Goal: find the biaxial strain in the (110) plane at which LiInO (P4/mmm) has a mean nearest-neighbour distance of 2.151 Å (±0.001 Å). All runs used PBEsol in SIESTA. Runs are only available at 0, +1.5, +3 and +4.5 %.

The first run, at 0 %, gives 2.161 Å. The value from the first run, at the edge of the available settings, is too high. That leaves one direction only, and +3 % gives 2.141 Å. The last two runs, joined by a straight line, put the target near +1.5 %. The closest available, +1.5 %, gives 2.150 Å. That meets the target of 2.151 Å within the tolerance, so no further runs are needed.